Which of 13 crystals of four elements has a Debye temperature of 561.6 K, within 20.0 K? We calculate the Debye temperature for one candidate at a time with PET-OMat-S in UPET.

Each candidate's mean atomic mass is known in advance, as the following table shows.

```
candidate   structure  mean atomic mass (u)
HfNbCN         I4_1md                    74
ZrCo2WO8         Amm2                    43
Nb3V2CN4         R-3m                    45
NiCuTeSe          R3m                    82
ZrHfNiP        P2_1/m                    90
Co4NiRuGe4     P4/mmm                    69
Na4SrSe2I2     P4/mmm                    66
ZrTi2CN2         I4mm                    38
HfCoNiSi2        Cmme                    70
TiTa2CrN4        P3m1                    65
LaAl2BiO6          R3                    50
Sc3AlInN5        C2/m                    35
HfNbCrN3         P3m1                    61
```

Looking at earlier results for crystals of four elements, a higher mean atomic mass usually comes with a lower Debye temperature. The search makes use of this.

The first candidate is TiTa2CrN4, with a Debye temperature of 344.3 K.

The value falls short, so we move to Nb3V2CN4, with a lower mean atomic mass of 45 u, and obtain 556.4 K.

That settles it: this is the crystal the search set out to find.